The share of Co replaced by Pd required for Co (hcp) to have a mean nearest-neighbour distance of 2.500 Å, within a tolerance of 0.010 Å, is found through a series of PBEsol calculations in VASP 6.6.1. Runs can be carried out at 0, 37.5, 50, 75 and 100 %, and at no other setting.

The first run, at 100 %, gives 2.719 Å. The value from the first run, made at the end of the available range, is too high. The search accordingly moves to the settings that remain on one side, beginning with 75 %, which gives 2.650 Å. Following a straight line through the two latest results leads to about 21 %. The nearest setting, 37.5 %, produces 2.501 Å. This satisfies the tolerance, which concludes the search.